Search over share of K replaced by Na for a chosen lattice parameter a of K3SbO4 (P2/c)

The question is which share of K replaced by Na brings the lattice parameter a of K3SbO4 (P2/c) to 5.99 Å, within 0.04 Å. Each run uses MACE-MPA-0+D3(BJ) in MACE. Available settings for runs: 0, 50, 83.3 and 100 %, and none in between.

At 0 %, the result is 6.58 Å.

The first run used the extreme setting and gave a value that is too high, so only settings on one side remain. The next is 50 %, which gives 6.20 Å.

A linear estimate from the last two runs puts the target near 78 %. The closest setting, 83.3 %, yields 6.00 Å.

The result lies within tolerance, and the search is complete after three runs.